For NiAg2Pd (Pmmm), which biaxial strain in the (010) plane gives a density of 10.21 g/cm³ within 0.01 g/cm³? Calculations with PBE in VASP decide. Restriction: the setting is limited to -0.8, 0, +0.8 and +1.6 %.

The first run is at 0 % and gives 10.25 g/cm³.

It is known that stretching a crystal usually lowers its density. With the value too high, the search moves to +1.6 %, which gives 10.18 g/cm³.

A straight line through the last two runs reaches the target at about +0.91 %. The nearest available setting is +0.8 %, which gives 10.21 g/cm³.

The target is 10.21 g/cm³, and this result is within the tolerance. Total: three runs.